Biaxial strain in the (0001) plane required for a target density of W3MoTe2Se6 (P3m1)

Target: a density of 9.04 g/cm³ for W3MoTe2Se6 (P3m1), within 0.02 g/cm³, set by biaxial strain in the (0001) plane. Runs use MACE-MPA-0+D3(BJ) in MACE. Runs can be performed at -1.5, -0.75, 0, +0.75 and +1.5 % and at no other setting.

A first run at 0 % yields 8.84 g/cm³. So far the value is too low, and stretching a crystal usually lowers its density. This points to −0.75 %, which gives 8.94 g/cm³.

A linear estimate from the last two runs puts the target near −1.50 %. The closest setting available is −1.5 %, which gives 9.04 g/cm³. This meets the target within the tolerance, and no further runs are needed.